At what biaxial strain in the (0001) plane does Cs6Cl4O (R-3c) reach a volume per atom of 37.743 Å³, to within 0.100 Å³? Calculations with PET-OMat-S+D3(BJ) in UPET answer this. We can run calculations at -2, -1, 0, +1 and +2 % and at no other settings.

The first run, at 0 %, gives 38.773 Å³. The current value is too high. It is known that stretching a crystal usually gives it more volume, so -1 % is the sensible next step. The run at -1 % gives 38.238 Å³. The linear estimate based on the last two results is about -1.9 %, so the next run is at -2 %, the nearest available setting. It gives 37.707 Å³. With 37.707 Å³ at -2 %, the target of 37.743 Å³ is met, after three runs in total.